This entry searches for the biaxial strain in the (0001) plane at which HfMo2N3 (P-6m2) has a strain normal to the plane of −1.0 %, within 0.2 %. All runs use PET-MAD-S 1.6 in UPET. Runs are available only at -2.4, -1.2, +1.2 and +2.4 %.

First run: −2.4 %, giving 1.7 %.

The value is too high, and a crystal that is stretched in a plane usually gets thinner across it. So −1.2 % comes next. It gives 0.9 %.

A straight line through the last two runs reaches the target at about +1.7 %. The nearest setting available is +1.2 %. It gives −0.9 %.

−0.9 % at +1.2 % is close enough to −1.0 %. The search ends after three runs.